We search 9 crystals of four elements for one whose formation energy equals -0.499 eV/atom within 0.060 eV/atom. Each candidate in turn gets a calculation with PBEsol in GPAW 26.7.0. The table below lists the mean nearest-neighbour distance of every candidate, taken from earlier calculations.

| candidate | mean nearest-neighbour distance (Å) |
|---|---|
| ZrSiGe2O8 (P2/m) | 1.88 |
| Ba2CuHgO4 (P4/mmm) | 2.15 |
| Ta2NbMoP4 (P3m1) | 2.49 |
| Al2GaInSb4 (Cm) | 2.67 |
| Hf3Co3Si2Ge (P-6) | 2.50 |
| ZrTiSiGe (Pmmm) | 2.69 |
| K5AuAsP (P6_3mc) | 2.94 |
| GaAgTeSe (Pm) | 2.66 |
| Ta2Al12WMo (Pmmm) | 2.70 |

To choose among the candidates, the search uses what earlier results show for crystals of four elements, namely that a larger mean nearest-neighbour distance mostly comes with a higher formation energy.

1. A first calculation for Al2GaInSb4 yields -0.109 eV/atom.
2. Too high, so we pick a crystal with a smaller mean nearest-neighbour distance, namely Ta2NbMoP4 at 2.49 Å. It yields -0.967 eV/atom.
3. A linear estimate gives a mean nearest-neighbour distance of about 2.59 Å. GaAgTeSe comes nearest among the remaining candidates, with 2.66 Å, and its result is -0.191 eV/atom.
4. From a straight line through the last two results, the target corresponds to a mean nearest-neighbour distance of about 2.59 Å. Of the crystals left, Hf3Co3Si2Ge (2.50 Å) fits best and returns -0.810 eV/atom.

The results collected so far and the rule behind the search point to a mean nearest-neighbour distance between 2.50 Å and 2.66 Å. The untried candidates do not reach into this window, so the search closes without a find. Of the crystals computed, GaAgTeSe comes closest, with -0.191 eV/atom.